## Finding the share of Sn replaced by Nb at which VSn3O8 (Immm) reaches a given lattice parameter b

Consider VSn3O8 (Immm). Calculations with SevenNet-0 in SevenNet are used to find the share of Sn replaced by Nb at which its lattice parameter b equals 6.9214 Å, to within 0.0100 Å. Runs are available only at 0, 33.3, 66.7 and 100 %, and no intermediate settings may be used.

We begin at 0 % and obtain 6.7177 Å. With the first setting taken from one end of the range, the value it gives is too low, and so the search can only continue in one direction. Moving on to 33.3 %, we obtain 6.7319 Å. The last step went the right way but not far enough, so we continue further to 66.7 %. This gives 6.8203 Å.

We are closer but not yet there, so we continue in the same direction to 100 %, where we find 6.9264 Å. That is close enough to 6.9214 Å to meet the tolerance, and the search is therefore finished. By interpolation between the runs, the exact target of 6.9214 Å corresponds to about 98.4 %.

The following table brings the runs together in the order in which they were made, so the steps of the exercise can be followed at a glance.

| share replaced (%) | b (Å) |
|---|---|
| 0 | 6.7177 |
| 33.3 | 6.7319 |
| 66.7 | 6.8203 |
| 100 | 6.9264 |